**The biaxial strain in the (0001) plane that gives MgZn3Se4 (P3m1) a chosen density**

At which biaxial strain in the (0001) plane does the density of MgZn3Se4 (P3m1) reach 4.31 g/cm³? A deviation of 0.01 g/cm³ is allowed. The runs use PBE in Quantum ESPRESSO. The settings at which a calculation may be performed are restricted to 0, +1.5, +3 and +4.5 %.

The first run is at 0 %. It gives 4.58 g/cm³.

So far the result was too high. It is known that stretching a crystal usually lowers its density. That pointed to +1.5 % as the next setting. The run gave 4.48 g/cm³.

A straight line through the last two runs reaches the target at about +4.1 %. The nearest available setting is +4.5 %. It gives 4.31 g/cm³.

This is within the tolerance. The search ends here.